Finding the biaxial strain in the (0001) plane that gives Sc3Al2N5 (R-3m) a chosen volume per atom

The biaxial strain in the (0001) plane is varied for Sc3Al2N5 (R-3m). The aim is a volume per atom of 10.268 Å³, with a tolerance of 0.020 Å³. UPET 0.3.1 computes each run with PET-OMat-S+D3(BJ). The available settings are 0, +0.8, +1.6 and +2.4 %. No others can be used.

We start at 0 %. The result is 10.026 Å³. The value so far is too low. We know that stretching a crystal usually gives it more volume. The next setting is therefore +1.6 %. It gives 10.280 Å³.

This is within the tolerance. The search ends. Between the runs, the value would be exactly 10.268 Å³ near +1.524 %.